For Mg2SeS (I-42d), which share of Mg replaced by Zn brings the band gap to 1.617 eV, within 0.060 eV? We calculate it with SG4, using VASP. Structure relaxation was done first, with r2SCAN, and the values here build on those structures. The available runs are at 0, 25, 50, 75 and 100 % only.

We start at 0 % and get 2.783 eV. The first run used an end of the available range and gave a value above the target. Only settings on one side remain, so 50 % is run next. It gives 2.184 eV. A linear estimate through the last two runs points to about 97 %. We run the nearest setting, 100 %, and obtain 1.595 eV. That is inside the tolerance. No further runs are needed.